The pressure is adjusted until the lattice parameter a of Si2GeSnO8 (Cmmm) lies within 0.01 Å of 6.13 Å. Each run uses MACE-MPA-0 as implemented in MACE. Only the settings 0, 5, 10, 15 and 20 GPa are accessible in the calculations.

The search begins at 0 GPa, which gives 6.22 Å.

The last result was too high. The correction follows from the fact that pressure usually shortens the lattice parameters. The next run was made at 10 GPa. This gave 6.13 Å.

This result lies within the tolerance, so the search ends here.